Screening crystals that contain zirconium for a target mean nearest-neighbour distance

This entry follows a search through 16 crystals that contain zirconium for a mean nearest-neighbour distance of 2.70 Å, within 0.03 Å. Each candidate is calculated in turn with PBE, using ABINIT.

The mean atomic mass is already known for every candidate and is listed below.

| candidate | structure | mean atomic mass (u) |
|---|---|---|
| ZrTiH2 | Pmmm | 35 |
| ZrTiSi2 | Cmmm | 49 |
| Zr2HfTiSe8 | I-42m | 87 |
| Zr2Nb2MoC5 | R-3m | 52 |
| CaZrAs2 | R-3m | 70 |
| Sr2ZrTiO6 | P4/mmm | 41 |
| ZrO2 | I4_1/amd | 41 |
| ZrSnPb2O6 | R3m | 72 |
| Li2ZrTeO6 | R3 | 33 |
| Zr3Ti3In2C2 | P-4m2 | 67 |
| Zr3HfSe8 | P-4m2 | 90 |
| Li2ZrAlBO6 | R3m | 22 |
| ZrSiO4 | Cmmm | 31 |
| ZrHf2C2N | P3m1 | 81 |
| Zr3HfO8 | I-42m | 48 |
| Lu2ZrB6 | R-3m | 56 |

In earlier results for crystals that contain zirconium, the ones with a higher mean atomic mass have mostly had a larger mean nearest-neighbour distance too. We use this to pick the next candidate.

1. The first candidate is Zr2HfTiSe8, with a mean nearest-neighbour distance of 2.59 Å.
2. That is too low, so next comes a crystal with a higher mean atomic mass: Zr3HfSe8, at 90 u. It gives 2.69 Å.

This is the crystal the search was after, found after two runs.